To find an estimated Vickers hardness of 6.00 GPa, within 0.60 GPa, among 9 crystals with the zinc-blende structure, I ran optB86b-vdW calculations in VASP 6.6.1 for one candidate after another.

For each candidate, the bulk modulus from earlier calculations is as follows.

```
candidate,bulk modulus (GPa)
InAs,51.46
AlSb,51.81
AlAs,69.86
GaAs,64.73
GaSb,48.22
AlN,198.80
InSb,39.68
AlP,85.25
SiC,214.74
```

The choice of the next candidate is guided by earlier results for crystals with the zinc-blende structure, in which a higher bulk modulus mostly coincided with a higher estimated Vickers hardness. The calculation for AlSb, the first candidate, gives 4.29 GPa. Since the result is below the target, I chose a crystal with a higher bulk modulus, namely GaAs (64.73 GPa), which gave 6.13 GPa. That matches the target of 6.00 GPa, so this crystal is the one looked for.